Finding the pressure that gives FeSbO2F2 (C2/c) its target volume per atom

This memo tracks a search: for FeSbO2F2 (C2/c), what pressure brings the volume per atom to 12.466 Å³ within 0.060 Å³? Each run uses r2SCAN in VASP. The choice is restricted to the settings we can actually run, which are 0, 2, 4, 6 and 8 GPa.

The first run, at 0 GPa, gives 13.114 Å³.
So far the result is too high. We know that pressure lowers the volume per atom, so that points to 2 GPa as the next setting. It gives 12.742 Å³.
The straight line through the two most recent runs hits the target around 3.5 GPa. At 4 GPa, the nearest available setting, we get 12.427 Å³.
Good enough: it is inside the tolerance band around 12.466 Å³, so no further runs are needed.